Goal: among 10 crystals of space group Pm, find one whose transverse speed of sound is 3.17 km/s within 0.06 km/s. Method: PBEsol calculations in the unnamed plane-wave code, one candidate after another. Each candidate's mean nearest-neighbour distance is known from earlier calculations. The values are:

```
candidate	mean nearest-neighbour distance (Å)
SiGe4SnN8	1.824
TaSbO5	1.920
Ga3InAs2P2	2.397
HfSi4GeN8	1.761
GaIn2B5N8	1.610
Si2Ge3SnN8	1.799
Ba4Cl3F5	2.682
Sc4GaInN6	2.197
GaIn3N4	2.049
In2AsP	2.574
```

For crystals of space group Pm, earlier results give a useful rule: when the mean nearest-neighbour distance is larger, the transverse speed of sound is mostly lower. The choice below follows this rule.

Starting with Si2Ge3SnN8, we obtain 3.81 km/s. This is too high, so the next candidate should have a larger mean nearest-neighbour distance. We take GaIn3N4, whose mean nearest-neighbour distance is 2.049 Å. It gives 3.02 km/s. Linear estimate: a mean nearest-neighbour distance of about 2.002 Å. Nearest candidate left: TaSbO5, with 1.920 Å. Result: 3.21 km/s. The value is within the tolerance. This crystal is therefore the one sought, and the search ends after three runs.